Among 9 crystals of space group C2, one with a maximum zone-centre phonon frequency without LO shift of 223.8 cm⁻¹, within 30.0 cm⁻¹, was sought. Candidates were calculated one after another with MACE-MPA-0, using MACE.

The following table gives the known mean atomic mass of each candidate.

```
candidate,mean atomic mass (u)
MgZn4CdTe6,96.99
LuScTa2O8,59.15
SrAg4SnO4,70.18
Li4TiCO6,15.30
TiSi2CO8,20.34
Lu3Y3Ta2O14,62.61
AuPd5C2,94.14
Cu4PdSn,79.89
SiSnS4,45.84
```

For crystals of space group C2, earlier results indicated that the maximum zone-centre phonon frequency without LO shift was mostly lower where the mean atomic mass was higher. This rule guided the search.

SiSnS4 was calculated first. Its maximum zone-centre phonon frequency without LO shift was 466.6 cm⁻¹. A candidate with a higher mean atomic mass was needed because the result was too high. LuScTa2O8, with 59.15 u, gave 791.2 cm⁻¹. Against expectation, LuScTa2O8 moved the result away from the target, showing that the mean atomic mass did not settle the matter. To bring the value down, MgZn4CdTe6 was calculated next, its mean atomic mass being 96.99 u and thus higher. The result was 238.4 cm⁻¹. The crystal therefore met the requirement, and the search stopped here.